Which of 13 crystals that contain selenium has a Debye temperature of 200 K, within 5 K? We calculate the Debye temperature of one candidate at a time with SevenNet-l3i5 in SevenNet 0.13.0. For each candidate, the table lists the mean atomic mass, which is known beforehand.

```
candidate       structure  mean atomic mass (u)
Al3Ga5Te2Se2S4         P1                    61
AlGa2InSe6             Cm                    76
Hg4TeSe3             Cmmm                   146
ZrMoSe8              P422                    82
Sc4Se2SO3              C2                    42
Mg6Se5S                R3                    48
LaSeO                Cmce                    78
LiGaSe2              Ima2                    59
Hg7SeS6               R3m                   120
TlBiSeS            P4/mmm                   131
Zn3CdSe3S             R3m                    72
Sr2PtSeO6            C2/m                    55
Mg2Zn3TeSe4           R3m                    69
```

For crystals that contain selenium, earlier results link the two properties in opposite directions: where the mean atomic mass is higher, the Debye temperature is mostly lower. That pattern steers the search.

For Sc4Se2SO3, the first candidate, the calculation returns 339 K. That is too high, so we pick a crystal with a higher mean atomic mass: Hg7SeS6, with 120 u. It gives 151 K. Since the value lies below the target, we choose ZrMoSe8 for its lower mean atomic mass, 82 u. Its result is 200 K. This is the crystal the search is after, found after three runs.